Goal: find the strain along [0001] under uniaxial stress at which GaIn7Sb7As (R3m) has a volume per atom of 34.7 Å³, within 0.1 Å³. We use PBE calculations in VASP 6.6.1. Values are available at -2.4, -1.2, 0, +1.2 and +2.4 %. Other settings have no entries.

Run 1 is at 0 %. The result is 34.9 Å³. The current value is too high. The next setting is -1.2 %, because stretching a crystal usually gives it more volume. The result is 34.6 Å³. That is within the tolerance. In total the search took two runs. Interpolating between the runs gives about -0.80 % for exactly 34.7 Å³.